**Searching among silver-doped crystals for a chosen substitution energy**

The question here is which of 15 silver-doped crystals has a substitution energy of 2.10 eV, to within 0.10 eV. I calculated the substitution energy of the candidates one after another with PBE, using the unnamed plane-wave code.

Table 1 lists the change in volume per atom of each candidate, taken from earlier calculations.

| candidate | crystal structure | defect | change in volume (%) |
|---|---|---|---|
| MgZnO2 | P-4m2 | Ag-doped, cell of 32 atoms | 1.7 |
| HfTiSi2 | Pmc2_1 | Ag-doped, cell of 32 atoms | 1.0 |
| Ti3TaSi4 | Pmmm | Ag-doped, cell of 32 atoms | 0.9 |
| KZnF3 | cubic perovskite | Ag-doped, cell of 40 atoms | 2.9 |
| TiPt | Pmma | Ag-doped, cell of 32 atoms | 0.5 |
| ZnCd2HgSe4 | Cm | Ag-doped, cell of 32 atoms | -0.9 |
| ZnHg2Te3 | C2 | Ag-doped, cell of 24 atoms | -3.4 |
| CoSi | CsCl type | Ag-doped, cell of 32 atoms | 3.2 |
| CdS | wurtzite | Ag-doped, cell of 36 atoms | -0.5 |
| Cu5Au2Pd | P4/mmm | Ag-doped, cell of 32 atoms | -0.1 |
| Cd8Au5 | I-43m | Ag-doped, cell of 26 atoms | 0.1 |
| TaCo2Ir | P4/mmm | Ag-doped, cell of 32 atoms | 0.5 |
| CoNi4Si10 | Immm | Ag-doped, cell of 30 atoms | 3.9 |
| Os | hcp | Ag-doped, cell of 36 atoms | 0.5 |
| Li3Al2Pd3 | Pmm2 | Ag-doped, cell of 32 atoms | 0.9 |

I chose candidates using a trend seen in earlier results for silver-doped crystals: those with a larger change in volume per atom mostly also have a higher substitution energy.

I began with Ag-doped MgZnO2 and found a substitution energy of 6.20 eV.

The value exceeds the target. I therefore chose a candidate with a smaller change in volume per atom, namely Ag-doped ZnHg2Te3 (-3.4 %), and obtained 0.48 eV.

With the result too low, I selected Ag-doped CdS, which has a larger change in volume per atom of -0.5 %. It yielded 2.08 eV.

This agrees with 2.10 eV within the tolerance, so no further candidates needed to be examined.